Searching films with (10-10) faces for a target ionisation energy

Which of 8 films with (10-10) faces has an ionisation energy of 6.195 eV, within 0.070 eV? The ionisation energy is calculated for one candidate at a time. The calculations use LDA in VASP. The crystal structures were relaxed beforehand with r2SCAN. Each candidate's band gap comes from an earlier calculation. The table gathers these values.

| candidate | crystal structure | film | band gap (eV) |
|---|---|---|---|
| GeSn(10-10) | wurtzite | 7.5 Å, H-capped | 0.702 |
| CsCdBr3(10-10) | P6_3/mmc | 13.2 Å | 2.846 |
| ZnPbSeS(10-10) | P6_3mc | 10.2 Å | 1.122 |
| Ga6SbAs5(10-10) | P31m | 18.2 Å | 0.571 |
| CdS(10-10) | wurtzite | 7.1 Å | 1.489 |
| SiGe(10-10) | wurtzite | 16.9 Å, H-capped | 0.535 |
| ZrHfC2(10-10) | R-3m | 3.8 Å | 0.296 |
| LiAgCl2(10-10) | R-3m | 7.5 Å | 2.115 |

Earlier results cover films with (10-10) faces. In them, the ionisation energy is mostly higher where the band gap is larger. This helps decide which candidate to try. The first calculation is for GeSn(10-10). It gives an ionisation energy of 4.644 eV. Too low. The next candidate needs a larger band gap. That is LiAgCl2(10-10), at 2.115 eV. Its result is 6.573 eV. That is too high. So the next crystal should have a smaller band gap. The choice is CdS(10-10), with a band gap of 1.489 eV. It gives 6.180 eV. This crystal meets the target of 6.195 eV. The search is complete.